Finding the share of Se replaced by S that gives GaSe (single layer) a chosen mean nearest-neighbour distance

Our task is to find the share of Se replaced by S at which GaSe (single layer) has a mean nearest-neighbour distance of 2.4075 Å, within 0.0060 Å. Calculations with PBE, run in GPAW 26.7.0, will answer it. The choice is restricted to 0, 25, 50, 75 and 100 %, since these are the only settings at which a run can be made.

Starting at 25 %, we find 2.4506 Å. The value is too high, but from one run we cannot tell the direction. So we try 75 %, which gives 2.3891 Å.

A linear estimate from the last two runs puts the target near 60 %. The nearest setting we can use is 50 %, and it gives 2.4062 Å. This result lies within the tolerance, which completes the search.